Which pressure gives Ga2TeSe (R3m) the volume per atom we want?

Here the task is to tune the pressure until the volume per atom of Ga2TeSe (R3m) is 25.789 Å³, within 0.200 Å³. The runs are done with PBE+D3(BJ) in GPAW. The settings you can choose from are 0, 2, 4 and 8 GPa, and nothing in between can be run.

We start at 4 GPa and get 24.663 Å³.

We move to 2 GPa, since the value so far is too low and pressure lowers the volume per atom. This run gives 25.695 Å³. This lies within the tolerance of the target, so no further runs are needed.